Here we have 12 crystals of space group Pm that contain selenium. We want one whose effective hole mass is 0.27 mₑ, give or take 0.02 mₑ. The runs use r2SCAN+D3(BJ) in GPAW 26.7.0, one candidate at a time. The minimum direct gap of every candidate is known from earlier calculations. Here they are.

```
candidate       minimum direct gap (eV)
W4Se5S3                            1.46
TaInSe2S2                          0.56
ZrSeS2                             1.26
GaIn3Se2S2                         1.05
In8Se7S                            0.87
In8Te3Se3S2                        0.70
WMoSe3S                            1.39
Al2Ga6Te3Se3S2                     1.33
Al8Te3Se3S2                        1.29
Al8Se7S                            1.54
Ga4Te3Se                           0.89
Mo4Te3SeS4                         1.16
```

Earlier results hold a useful hint for crystals of space group Pm that contain selenium. Those with a larger minimum direct gap tend to have a larger effective hole mass. So the minimum direct gap guides the search. The search begins with In8Te3Se3S2, which gives 0.23 mₑ. This lies below the target. So we move to a larger minimum direct gap. In8Se7S has 0.87 eV and gives 0.24 mₑ. Linear estimate puts the minimum direct gap at about 1.38 eV, so WMoSe3S (1.39 eV) is next. It gives 0.85 mₑ. The straight line through the last two results reaches the target at a minimum direct gap of about 0.90 eV, and Ga4Te3Se (0.89 eV) is closest among those left. It gives 0.27 mₑ. It is within the tolerance, so the search ends with this crystal.